The aim is to find, among 9 crystals of space group Cm, one whose Young's modulus is 74.87 GPa within 7.00 GPa. Candidates are done one at a time, with PET-MAD-S 1.6 in UPET 0.3.1. For each candidate, the mean nearest-neighbour distance is already known from earlier calculations. The values follow.

```
candidate,mean nearest-neighbour distance (Å)
Si9GeC4,1.946
Al4GaSbP4,2.399
AlGa2InSb4,2.683
In7AsP6,2.560
Cd2HgSeS2,2.567
Mg2Cd3Te3Se2,2.684
Sn4Se3S5,2.616
Ge3Sn5C2,2.316
TaW2SiGe5,2.675
```

Earlier results for crystals of space group Cm show that a larger mean nearest-neighbour distance mostly goes with a lower Young's modulus. This guides the choice among the candidates. The search starts with Sn4Se3S5, whose Young's modulus is 64.95 GPa. This is below the target. A candidate with a smaller mean nearest-neighbour distance is needed, and Cd2HgSeS2 (2.567 Å) is chosen. It gives 38.88 GPa. Cd2HgSeS2 moved the result the wrong way despite its mean nearest-neighbour distance. The mean nearest-neighbour distance does not decide everything. The search continues. With the result too low, the search moves to Al4GaSbP4, whose mean nearest-neighbour distance is 2.399 Å, a smaller value. It yields 105.35 GPa. A linear estimate from the last two results gives a mean nearest-neighbour distance of about 2.476 Å. The nearest remaining candidate is In7AsP6, with 2.560 Å. Its result is 75.36 GPa. Its value meets the target of 74.87 GPa. This is the crystal that was looked for.